The aim is a minimum direct gap of 1.469 eV for GeO2 (P4_2/mnm), within 0.010 eV, by changing the biaxial strain in the (001) plane. Each setting was calculated with PBEsol, using Quantum ESPRESSO. Keep in mind that we can only run the calculations at -1.6, -0.8, 0, +0.8 and +1.6 %, so the answer has to be one of those settings.

The first run, at 0 %, gives 1.574 eV. Too high so far. To see which way the value moves, a second run was made at +0.8 %, with the result 1.506 eV. A straight line through the last two runs reaches the target at about +1.24 %. The nearest setting available is +1.6 %, which gives 1.449 eV. No setting hits the target. The results for +0.8 % and +1.6 %, which are neighbours in the range, bracket 1.469 eV, but neither is within the tolerance. The closer of the two is +1.6 %, at 1.449 eV. A straight line between them reaches 1.469 eV at about +1.32 %.